Which of 14 crystals of space group Pm has an effective hole mass of 0.319 mₑ within 0.040 mₑ? Effective hole mass is calculated one candidate at a time with PBEsol in VASP.

Known band gaps of the candidates, taken from earlier calculations, are listed below.

| candidate | band gap (eV) |
|---|---|
| Al5B3N8 | 3.79 |
| Al4PN3 | 0.47 |
| Al5Ga2In3As10 | 0.54 |
| Mg2BeCd2HgTe6 | 1.08 |
| Cd3HgSeS3 | 0.36 |
| Mg3ZnSeS3 | 2.54 |
| CdSiH2O4 | 2.22 |
| Cd8Se7S | 0.56 |
| ZnAl6SiN8 | 2.75 |
| Al2GaIn2As2P3 | 0.63 |
| ZnCd3Se4 | 0.59 |
| Zn4CdHgS6 | 1.13 |
| Al4As3P | 1.55 |
| Au2SeC2SN2 | 1.72 |

Earlier results for crystals of space group Pm show that a larger band gap mostly goes with a larger effective hole mass. This guides the choice of candidates.

Starting with Au2SeC2SN2: effective hole mass 0.933 mₑ.

Above the target, so a smaller band gap is tried next. Cd3HgSeS3, at 0.36 eV, gives 0.144 mₑ.

A straight line through the last two results puts the target at a band gap of about 0.66 eV. Nearest among those left is Al2GaIn2As2P3 (0.63 eV), giving 0.212 mₑ.

A straight line through the last two results gives a band gap of about 1.05 eV. The nearest candidate left, Mg2BeCd2HgTe6 with 1.08 eV, gives 0.229 mₑ.

Since the target is undershot, the next candidate is Zn4CdHgS6, whose band gap is larger at 1.13 eV, and it returns 0.317 mₑ.

Match found after five runs: this crystal meets 0.319 mₑ within tolerance.